## A search among crystals of space group P-43m for a prescribed effective electron mass

Among 8 crystals of space group P-43m, one with an effective electron mass within 0.040 mₑ of 0.907 mₑ is sought. Calculations are performed with PBEsol in VASP for a single candidate at a time. For each candidate, the minimum direct gap is available from earlier calculations. The values are as follows.

| candidate | minimum direct gap (eV) |
|---|---|
| B4P3N | 0.439 |
| Cu4NCl | 0.879 |
| CaLi3GaTe4 | 0.624 |
| Ti4PdPt3Ge4 | 0.872 |
| Ga4As3P | 0.734 |
| Zr3HfO8 | 4.162 |
| InB3N4 | 3.363 |
| Zr3SiO8 | 3.976 |

Among crystals of space group P-43m, a larger minimum direct gap has in earlier results mostly gone with a larger effective electron mass, and the selection is guided accordingly.

Ti4PdPt3Ge4 is calculated first. Its effective electron mass is 0.542 mₑ.

The value is below the target. A larger minimum direct gap is therefore sought, and Cu4NCl (0.879 eV) is calculated next, giving 0.154 mₑ.

With Cu4NCl, the result moves in the opposite direction to that suggested by the rule of thumb. The minimum direct gap is clearly not all that counts, and the search continues with the remaining candidates. As the result falls short of the target, the next candidate should have a larger minimum direct gap. InB3N4, at 3.363 eV, is chosen and yields 0.925 mₑ.

This result matches the target within the tolerance, so the crystal is the one being looked for. The search required three runs.